Calculations with GFN1-xTB in tblite were run one candidate at a time to find which of 10 crystals of space group Pm gives a maximum zone-centre phonon frequency without LO shift of 461 cm⁻¹ within 30 cm⁻¹.

For all candidates, the mean atomic mass was available beforehand, as listed below.

```
candidate  mean atomic mass (u)
Si5SnN8                   26.51
TaSi5C6                   32.79
ZrSi4GeN8                 27.73
Ga7BAs8                   68.64
In8As3P5                  81.14
Ge6SnPb                   95.21
W2Mo2SeS7                 71.91
SiGeSn2                   84.53
Si5Ge5Sn2                 61.75
Ge3Sn4Pb                 112.49
```

Among crystals of space group Pm, earlier data showed mean atomic mass and maximum zone-centre phonon frequency without LO shift mostly moving in opposite directions: a higher mean atomic mass usually meant a lower maximum zone-centre phonon frequency without LO shift. Candidates were picked accordingly.

Run one was done for In8As3P5 and gave 342 cm⁻¹. Too low. The next candidate, Ga7BAs8, had a lower mean atomic mass (68.64 u) and gave 491 cm⁻¹. This crystal fulfilled the target, 461 cm⁻¹, and the search ended after two runs.